At which biaxial strain in the (001) plane does BaSrTi2O6 (P4/mmm) have a volume per atom of 12.347 Å³, within 0.050 Å³? We answer this question with PBEsol calculations in VASP 6.6.1. Only the settings -1.5, 0, +1.5 and +3 % are open to us for calculations.

We begin with a run at 0 %, which gives 12.240 Å³.
So far the result is too low. We know that stretching a crystal usually gives it more volume. This points to +3 %, which yields 12.756 Å³.
Because one result at 0 % and one at +3 % enclose the target, we place the next run at +1.5 %, between them, which gives 12.493 Å³.
Settings 0 % and +1.5 % sit next to each other, and their results enclose 12.347 Å³. Neither one is close enough, so the search ends without a match. The nearest result comes from 0 % (12.240 Å³). Interpolating linearly between them gives about +0.6 %.

To keep track of the steps, the table below sets out every run in the order in which it happens.

```
strain (%)  volume per atom (Å³)
0                         12.240
3                         12.756
1.5                       12.493
```